To find a mean nearest-neighbour distance of 2.53 Å within 0.02 Å among 11 crystals that contain vanadium, the candidates are calculated one by one with PBEsol in VASP.

For all candidates, the mean atomic mass is already available, as listed below.

```
candidate        mean atomic mass (u)
TiV3O8 (Immm)                   27.39
Hf2TiVSi4 (Pm)                  71.02
TaVFe2 (P4/mmm)                 85.90
V3Ge (Pm-3n)                    56.36
TiVC2 (P-4m2)                   30.71
NbVGa6 (C2/m)                   70.27
ZrVSi2 (Pmn2_1)                 49.58
V4P2O (P-6m2)                   40.24
HfVN2 (Imm2)                    64.36
LiVBr4 (I4_1md)                 62.92
Hf3VAlSi3 (Pm)                  87.21
```

For crystals that contain vanadium, earlier results indicate that the mean atomic mass and the mean nearest-neighbour distance mostly rise together: a higher mean atomic mass tends to accompany a larger mean nearest-neighbour distance. The choice of candidates follows this.

The calculation for V4P2O, taken first, yields 2.09 Å.

To raise the value, the next candidate is Hf2TiVSi4, with a higher mean atomic mass of 71.02 u. Its result is 2.50 Å.

Too low a value calls for a higher mean atomic mass, so TaVFe2 (85.90 u) follows. It gives 2.47 Å.

Contrary to the rule of thumb, TaVFe2 lies further from the target than the previous candidate. Other factors besides the mean atomic mass evidently matter, and the search goes on. Because the result is too low, Hf3VAlSi3 is calculated next. Its mean atomic mass of 87.21 u is higher, and it yields 2.53 Å.

This crystal fulfils the condition, which concludes the search.